The task is to locate the biaxial strain in its plane at which ZrSnF6 (single layer) reaches a band gap of 6.426 eV, with a tolerance of 0.006 eV. Calculations were done with HSE06@PBE in GPAW 26.7.0. Relaxation of the crystal structures had been carried out with PBE beforehand. Only the following settings can be checked: -1, -0.5, 0, +0.5 and +1 %.

Run 1 was made at 0 % and gave 6.484 eV. Too high. With only one point the direction is unclear, so +0.5 % was tried next, giving 6.534 eV. From the last two points, a linear estimate places the target at about −0.58 %. The run at −0.5 %, the closest setting, returns 6.452 eV. Drawing a straight line through the last two results puts the target near −0.82 %. At −1 %, the nearest setting available, the result is 6.426 eV. The result meets the target (6.426 eV) within tolerance. Search complete.